# Which of the crystals that contain germanium has the wanted minimum direct gap

Here are 11 crystals that contain germanium. We want one whose minimum direct gap comes to 1.17 eV, within 0.10 eV. Candidates are calculated one after another with BLYP in Quantum ESPRESSO. A separate method, PBEsol, was used to relax the structures first.

The mean atomic mass of each candidate is known in advance, as the table shows:

| candidate | structure | mean atomic mass (u) |
|---|---|---|
| Ge3SnTe4 | Cm | 106 |
| Hf2SiGe3N8 | Cm | 51 |
| Si3Ge4 | R3m | 54 |
| Si3Ge3N8 | R3 | 30 |
| MgGa2GeN4 | I-4 | 37 |
| SiGe3Sn2N8 | Cm | 43 |
| MgIn2GeN4 | I-4 | 48 |
| MgGeN2 | R3m | 31 |
| ZrGeO4 | I4_1/a | 38 |
| TiGeSn2O8 | P-1 | 40 |
| Ge3SnSe4 | Cm | 82 |

The choice of candidates draws on a trend seen in crystals that contain germanium. There, a higher mean atomic mass mostly goes with a smaller minimum direct gap.

First up is ZrGeO4, with a result of 4.09 eV. This is above the target. A candidate with a higher mean atomic mass should help, and Ge3SnSe4 has one, at 82 u. Its result is 0.21 eV. The result is too low. The next pick is Si3Ge4, with a lower mean atomic mass of 54 u. It returns 0.75 eV. The result falls short. We turn to a crystal with a lower mean atomic mass: SiGe3Sn2N8, at 43 u. Its result is 1.18 eV. That result is close enough to the target of 1.17 eV. The search ends with this crystal.